Dependence of the mean nearest-neighbour distance of CdPbS2 (P3m1) on pressure

The target is a mean nearest-neighbour distance of 2.57 Å for CdPbS2 (P3m1), within 0.01 Å. The corresponding pressure is located by a sequence of PBE calculations in ABINIT. Calculations can be carried out only at 0, 1.5, 3 and 4.5 GPa.

The search begins at 0 GPa, where the value is 2.64 Å.

The current value is too high. It is known that pressure usually brings the atoms closer together. The search therefore moves to 1.5 GPa, which yields 2.61 Å.

A linear estimate from the last two runs gives about 3.5 GPa. Since 3 GPa is the nearest available setting, it is used next, yielding 2.59 Å.

The straight line through the two most recent results meets the target at roughly 4.5 GPa. At 4.5 GPa, the nearest setting that can be used, the calculation gives 2.57 Å.

This value meets the target of 2.57 Å within the tolerance, and no further run is needed.

The runs described above are listed below in the order in which they were performed.

| pressure (GPa) | mean nearest-neighbour distance (Å) |
|---|---|
| 0 | 2.64 |
| 1.5 | 2.61 |
| 3 | 2.59 |
| 4.5 | 2.57 |